A target lattice parameter a of 5.3982 Å for Si (diamond), within 0.0030 Å, is approached by varying the pressure, with each run computed using rSCAN in VASP 6.6.1. Only the settings 0, 1, 2 and 3 GPa were accessible to the calculations.

A value of 5.4350 Å results from the initial calculation at 0 GPa. The current value was too high. Given that pressure usually shortens the lattice parameters, a run at 2 GPa was carried out, and 5.3995 Å was found. This satisfies the target of 5.3982 Å: at 2 GPa, a value of 5.3995 Å is obtained after two runs.